Screening crystals that contain antimony by effective hole mass

Which of 11 crystals that contain antimony has an effective hole mass of 2.06 mₑ, within 0.08 mₑ? Candidates are calculated one by one with PBE in VASP. For each candidate, minimum direct gap is already known from earlier calculations:

\begin{tabular}{lrr}
\hline
candidate & structure & minimum direct gap (eV) \\
\hline
Al2InSb2As & Cm & 0.38 \\
LaAl2SbO6 & R3 & 3.38 \\
Ba2VSbO6 & Amm2 & 2.93 \\
Li2VSbO6 & P4/m & 1.25 \\
Al2GaSb2As & Imm2 & 0.42 \\
Al5InSb5As & Cm & 0.50 \\
AlGaSbP & Cm & 0.48 \\
Cd4Sb6ICl & C2 & 1.08 \\
B5SbP4 & Imm2 & 0.56 \\
TiCdSbN & P3m1 & 0.80 \\
AgSbO2 & Pmc2\_1 & 1.08 \\
\hline
\end{tabular}

Among crystals that contain antimony, earlier results link a larger minimum direct gap to a larger effective hole mass in most cases. The search uses this to pick the next candidate.

TiCdSbN is run first and gives 0.96 mₑ. This lies below the target. A crystal with a larger minimum direct gap is tried next: Ba2VSbO6, at 2.93 eV. The result is 1.75 mₑ. The result is below target, so LaAl2SbO6, with a larger minimum direct gap of 3.38 eV, is next. It gives 2.24 mₑ. After three runs, the search stops here. The trend in the results and the search rule place the wanted minimum direct gap between 2.93 eV and 3.38 eV, and no untried crystal has a value there. The nearest was LaAl2SbO6's, at 2.24 mₑ.